Which of 12 crystals of space group P-3m1 that contain germanium reaches a volume per atom of 15.36 Å³, within 0.40 Å³? Candidates are calculated one after another with PBE in VASP.

The table gives the known mean atomic mass of every candidate.

| candidate | mean atomic mass (u) |
|---|---|
| Ca2Ge2N | 48 |
| LiGe2As3 | 63 |
| Ge5SnSe6 | 80 |
| Ge2Sb | 89 |
| Ge2Sb3 | 102 |
| Ta2Si2Ge | 98 |
| IrSi4Ge2 | 64 |
| Cs2Ge | 113 |
| BeGe | 41 |
| Zr2TaGe2 | 102 |
| Tb2GeO | 102 |
| Ti4Ge | 53 |

The choice is guided by earlier results for crystals of space group P-3m1 that contain germanium: where the mean atomic mass is higher, the volume per atom is mostly larger as well.

First run: Cs2Ge, giving 65.13 Å³.

The value is too high. BeGe, whose mean atomic mass is lower at 41 u, gives 15.32 Å³.

With this result inside the tolerance, this crystal is the answer. The search ends.